The goal is to find, among 10 sheets that contain niobium, one with a work function of 4.869 eV ± 0.080 eV. Each candidate is calculated with PBEsol in VASP. The mean nearest-neighbour distance of each candidate is known from earlier calculations:

```
candidate    mean nearest-neighbour distance (Å)
Nb3SnSe6S2                                  2.56
NbSn2Te4SeS                                 2.68
ZrHfNb2Se8                                  2.60
Nb3SnSe8                                    2.60
NbMoSe4                                     2.54
NbMoO4                                      2.03
NbVTe4                                      2.72
NbMoS4                                      2.41
NbO2                                        2.06
TaNbSb2S8                                   2.48
```

Earlier results for sheets that contain niobium show that those with a larger mean nearest-neighbour distance mostly have a smaller work function. This guides the choice of the next candidate. First, Nb3SnSe8 is calculated, giving a work function of 5.125 eV. Too high. The next candidate, NbSn2Te4SeS, has a larger mean nearest-neighbour distance of 2.68 Å and gives 4.826 eV. This crystal meets the target of 4.869 eV within tolerance, so the search stops.